## Using biaxial strain in its plane to adjust the minimum optical phonon frequency of TaS2 (single layer)

Our task is to find the biaxial strain in its plane that brings the minimum optical phonon frequency of TaS2 (single layer) to 202.7 cm⁻¹, within 1.0 cm⁻¹. Each trial is a calculation with PBEsol, run in GPAW. Only a fixed set of settings can be run: 0, +1, +2 and +4 %.

Our first run is at 0 %. It yields 226.7 cm⁻¹.

The first setting tried was the outermost one available. The value it produced was too high. Only one direction is left open. The next run uses +2 % and returns 216.5 cm⁻¹.

Drawing a straight line through the last two results, we expect the target near +4.7 %. We run at +4 %, the closest setting available, and obtain 203.4 cm⁻¹.

This meets the target of 202.7 cm⁻¹ within the tolerance. The search took three runs.